The goal is the strain along [110] under uniaxial stress at which SiC (zinc blende) has a minimum direct gap of 4.41 eV, to within 0.01 eV. Each run uses vdW-DF-cx in SIESTA 5.4.2. Calculations can be done for 0, +1, +2 and +3 % and for no other setting.

We start at 0 % and get 4.49 eV. The value from the first run is too high. That run used an extreme setting, so every remaining setting lies on one side. We try +2 % next and get 4.32 eV.

A linear estimate from the last two points gives about +0.9 %. We run the closest available setting, +1 %, and get 4.41 eV. Close enough to the target of 4.41 eV. The search ends after three runs.

Below is every run so far, listed in order of execution.

```
strain (%),minimum direct gap (eV)
0,4.49
2,4.32
1,4.41
```